For AlB2AsP2 (P3m1), the aim was to find the strain along [0001] under uniaxial stress at which the volume per atom reaches 15.369 Å³, to within 0.020 Å³. The calculations were made with PBE in GPAW. Only the settings -1.2, 0, +1.2 and +2.4 % can be run, and no values in between.

The starting point was +1.2 %, where the result was 15.504 Å³.

It is known that stretching a crystal usually gives it more volume. As the value was too high, the next run used 0 %, and the result was 15.378 Å³.

With this result the target is met within the tolerance, after two runs.